Which of the 13 crystals of two elements reaches a maximum zone-centre phonon frequency without LO shift of 146.69 cm⁻¹, within 10.00 cm⁻¹, follows from calculations with PW91 in SIESTA 5.4.2, run for one candidate at a time. The table below lists the mean nearest-neighbour distance for each candidate, taken from earlier calculations.

```
candidate            mean nearest-neighbour distance (Å)
AlAs (zinc blende)                                  2.49
CoCu (WC type)                                      2.49
AlRu (CsCl type)                                    2.61
TiIr (CsCl type)                                    2.70
YRh (CsCl type)                                     2.97
CrSi2 (fluorite)                                    2.48
SrAl2 (cubic Laves)                                 3.10
TaB2 (P6/mmm)                                       2.01
Si2Ge (P-3m1)                                       2.39
ZnTe (wurtzite)                                     2.66
Na3Bi (P6_3/mmc)                                    3.21
ZrAs (rock salt)                                    2.74
GaAs (rock salt)                                    2.71
```

In earlier results for crystals of two elements, the maximum zone-centre phonon frequency without LO shift is mostly lower when the mean nearest-neighbour distance is larger. The candidates are chosen with this in mind.

AlRu comes first and gives 310.65 cm⁻¹. Since the value lies above the target, the search picks YRh, whose mean nearest-neighbour distance of 2.97 Å is larger. It gives 148.78 cm⁻¹. The crystal therefore fits the target, which ends the search.